Finding a crystal with a required density of states near the Fermi level among crystals that contain niobium

The task is to find, among 13 crystals that contain niobium, a crystal whose density of states near the Fermi level is 0.646 states/eV per atom, allowing a deviation of 0.020 states/eV per atom. We calculate the candidates one after another with r2SCAN in the unnamed code. The table below lists the volume per atom of each candidate, as known from earlier calculations.

```
candidate,volume per atom (Å³)
TaNb4C2N3 (P-6m2),11.1
Ti3NbN4 (P4/mmm),9.8
TaNb2Mo3 (P4/mmm),16.7
NbMoN (P3m1),13.0
Nb2C (P-31m),14.0
Nb2MoCN2 (P-6m2),10.8
TaNb2P3 (Immm),16.3
ZrNbSi2 (Immm),16.9
Nb3Sb2 (R-3m),21.4
Ta5NbC3 (P31m),13.9
Nb2WCN2 (P-6m2),10.8
HfNbC2 (I4_1/amd),11.8
ScNbInC (P6_3mc),16.8
```

It helps to know a trend seen in earlier results for crystals that contain niobium: a larger volume per atom usually comes with a higher density of states near the Fermi level. We rely on this trend when picking candidates. A first calculation is made for NbMoN. The result is 0.619 states/eV per atom. We are below the target, so we look for a larger volume per atom. The choice falls on Ta5NbC3, with 13.9 Å³, which gives 0.241 states/eV per atom. Contrary to the rule of thumb, Ta5NbC3 moves the result away from the target. We should keep in mind that other factors besides the volume per atom play a part. Since the value is too low, the next candidate should have a larger volume per atom. We take Nb3Sb2 (21.4 Å³) and find 0.645 states/eV per atom. Since the value lies within the tolerance, this is the crystal we set out to find. In total the search required three runs.